Calculations with PET-OMat-S+D3(BJ) (UPET) were run on one candidate after the other to find which of 11 crystals of space group P-6m2 has a mean nearest-neighbour distance of 2.62 Å, with a tolerance of 0.04 Å. Each candidate's mean atomic mass, known before the search, is shown below.

| candidate | mean atomic mass (u) |
|---|---|
| AlB3N4 | 14.4 |
| Ga4SeS3 | 56.8 |
| AlSe | 53.0 |
| InTe | 121.2 |
| La2Se2S | 93.6 |
| SiSn | 73.4 |
| Al2B2AsPN2 | 26.2 |
| Al4SbPS3 | 39.6 |
| LaScO3 | 46.4 |
| Ga2TeSe | 86.5 |
| Ga4PN3 | 44.0 |

The choice of candidates was guided by earlier results for crystals of space group P-6m2, in which those with a higher mean atomic mass mostly show a larger mean nearest-neighbour distance.

For Al2B2AsPN2, the first candidate, the result is 1.85 Å.

Since the value falls short, a candidate with a higher mean atomic mass comes next. That is Ga2TeSe (86.5 u), which gives 2.52 Å.

From a straight line through the two most recent results, the target corresponds to a mean atomic mass of roughly 95.5 u. The nearest remaining candidate, La2Se2S (93.6 u), gives 2.89 Å.

Based on the results so far and the rule guiding the search, the sought crystal should have a mean atomic mass between 86.5 u and 93.6 u. None of the untried candidates falls in this interval, so the search ended without a match after three runs. The closest result was that of Ga2TeSe, at 2.52 Å.